ZrO2 (P2_1/c): finding the share of Zr replaced by W that gives the wanted mean nearest-neighbour distance

Here we look for a share of Zr replaced by W that brings the mean nearest-neighbour distance of ZrO2 (P2_1/c) to 2.031 Å. The tolerance is 0.003 Å. The runs use PBEsol in the unnamed code. The calculations can be done at 0, 25, 50, 75 and 100 %. No other settings are available.

We start at 75 %. The result is 2.023 Å. That is too low. One run does not tell us which way to go, so we try a second setting, 50 %. It gives 2.033 Å. Good, that is within the tolerance. No more runs are needed.